**Solution: choosing the biaxial strain in the (001) plane that gives SrCoO3 (cubic perovskite) its wanted density**

Problem: at which biaxial strain in the (001) plane does the density of SrCoO3 (cubic perovskite) reach 5.740 g/cm³, within 0.005 g/cm³? Calculations with PBE in the unnamed plane-wave code answer this. Results can be obtained for -2.4, -1.6, -0.8 and 0 %, and for no other settings.

To begin, −0.8 % is tried, giving 5.773 g/cm³. Known from physics: stretching a crystal usually lowers its density. With the current value too high, the search moves to 0 % and obtains 5.743 g/cm³. Since this lies within the tolerance of the target value, no further runs are needed.